To see where the density of Zr2Hf3O10 (I4/mmm) comes to 9.037 g/cm³ within 0.030 g/cm³, I varied the biaxial strain in the (001) plane and calculated each case with r2SCAN in VASP. Runs are possible only at -1.5, 0, +1.5 and +3 %.

I began with -1.5 %, which gave 9.244 g/cm³. The value so far was too high. Since stretching a crystal usually lowers its density, I knew which side to go to, and the next run at 0 % gave 9.019 g/cm³. That falls within the tolerance, so I did not need further runs. It took two runs in all. Interpolating between the runs, exactly 9.037 g/cm³ would be reached at about -0.12 %.